Which of 13 crystals that contain scandium has a bulk modulus of 128.4 GPa, within 2.0 GPa? Candidates are calculated one after another with GFN1-xTB in tblite 0.8.0.

Each candidate's volume per atom, taken from earlier calculations, is shown in the following table.

| candidate | structure | volume per atom (Å³) |
|---|---|---|
| Sc2Ga5InN8 | P-42m | 11.9 |
| ScIn5N6 | P31m | 14.6 |
| ScIn6BN8 | P-42m | 14.0 |
| ScGa3In4N8 | Pm | 13.7 |
| ScGa3O6 | R3 | 10.1 |
| ScAlGa2In4N8 | C2 | 13.6 |
| Sc2Al6Ga3InP12 | P1 | 21.7 |
| ScAl6Ga3In2P12 | P1 | 22.2 |
| ScTi3C4 | Cmmm | 10.0 |
| ScGa4InN6 | Cm | 12.6 |
| ScGa3O6 | R32 | 10.1 |
| ScGa3O6 | R-3 | 10.2 |
| ScAl4Ga2InP8 | Pm | 22.0 |

Among crystals that contain scandium, a larger volume per atom has mostly gone with a lower bulk modulus in earlier results, and the search uses this to choose. The search opens with Sc2Al6Ga3InP12, whose bulk modulus comes out as 69.9 GPa. Since the result falls short of the target, ScIn5N6 follows, its volume per atom being smaller at 14.6 Å³. The result is 80.1 GPa. The value is below the target. A candidate with a smaller volume per atom, ScTi3C4 at 10.0 Å³, gives 217.5 GPa. A straight line through the last two results puts the target at a volume per atom of about 13.0 Å³. Of the remaining candidates, ScGa4InN6 comes nearest (12.6 Å³) and gives 98.7 GPa. Joining the two latest results by a straight line points to a volume per atom of roughly 11.9 Å³. Sc2Ga5InN8, with 11.9 Å³, is nearest among those left and yields 97.4 GPa. The result for Sc2Ga5InN8 moved away from the target, against the rule of thumb, so the volume per atom is not all that counts. With the result too low, ScGa3O6 (R3) is chosen for its smaller volume per atom of 10.1 Å³. It returns 127.0 GPa. The search ends here, since this crystal meets the target of 128.4 GPa.